**Finding the pressure that gives SbSeS (C2/m) the lattice parameter b we want**

We run VASP with PBE+D3(BJ) on SbSeS (C2/m) and change the pressure until the lattice parameter b lands on 3.9557 Å, within 0.0020 Å. Here the calculations cover 0, 0.5, 1 and 1.5 GPa and no other settings.

We begin with 0 GPa, which gives 3.9784 Å. Right now we are too high. Here the physics helps: pressure usually shortens the lattice parameters. That points us to 1 GPa, which gives 3.9556 Å. We are within the tolerance now, so we can stop. In total it takes two runs. Interpolating between our runs, exactly 3.9557 Å lies at about 0.996 GPa.